# Determination of the pressure that gave TlBiS2 (R-3m) the wanted minimum direct gap

The objective was a minimum direct gap of 0.77 eV (tolerance 0.02 eV) for TlBiS2 (R-3m), adjusted through the pressure. Runs were done in VASP with mBJ. Before these calculations, all structures were relaxed with r2SCAN. No runs could be made outside the settings 0, 1, 2 and 4 GPa.

At 0 GPa, the initial run yielded 1.08 eV. Since the first run was already at the limit of the range and gave too high a value, the remaining settings all lay in one direction. 1 GPa was selected next. Result: 0.99 eV. The last two runs, joined by a straight line, indicated about 3.4 GPa. At 4 GPa, the closest available, the result was 0.77 eV. The tolerance was met, and the search ended here.

The runs described above are listed below in the order in which they were carried out.

```
pressure (GPa)  minimum direct gap (eV)
0                                  1.08
1                                  0.99
4                                  0.77
```